Determination of the strain along [001] under uniaxial stress that yields a prescribed minimum direct gap in Si3GeO8 (C2/m)

The strain along [001] under uniaxial stress at which the minimum direct gap of Si3GeO8 (C2/m) reaches 3.779 eV, within 0.008 eV, is sought here by calculations with PBE in VASP. The geometries used here had been obtained beforehand by relaxation with PBEsol. The settings considered here are restricted to -1, 0, +1 and +2 %.

A first calculation at 0 % gives 3.761 eV. The value is too low. To determine which way the setting should be changed, a further run is performed at -1 %, which gives 3.803 eV. The target of 3.779 eV lies between the results for the neighbouring settings -1 % and 0 %, but neither result falls within the tolerance. The closest is 0 %, with 3.761 eV. Linear interpolation between the two results places the target at about -0.4 %.